The task is to pick, from 11 crystals of three elements, a crystal with a longitudinal speed of sound of 3.58 km/s within 0.08 km/s. We calculate the longitudinal speed of sound with PET-MAD-S 1.6 in UPET, one candidate at a time.

The following table gives the volume per atom of the candidates, as found in earlier calculations.

| candidate | structure | volume per atom (Å³) |
|---|---|---|
| Al2CoRu | P4/mmm | 12.40 |
| Cs2SnF6 | Fm-3m | 21.29 |
| InPt6Sb | P4/mmm | 16.43 |
| Y5Si3Ge | P6_3/mcm | 23.75 |
| Cu3AgBr4 | P-43m | 24.27 |
| NaAgBr2 | P4/mmm | 25.07 |
| LaAl3Pd | I4mm | 20.37 |
| In5Ag4Sn3 | Cm | 22.88 |
| ZrPdSn | half-Heusler | 21.37 |
| Cs4SeS4 | P-43m | 37.79 |
| Hf4CdPt | C2/m | 20.30 |

Earlier results for crystals of three elements show that those with a larger volume per atom mostly have a lower longitudinal speed of sound. This guides the choice of the next candidate.

The first candidate is InPt6Sb, and its longitudinal speed of sound comes out as 3.72 km/s. Being above the target, this points to a larger volume per atom, so we try Hf4CdPt at 20.30 Å³. It yields 3.58 km/s. This is the crystal that was sought, so the search ends here.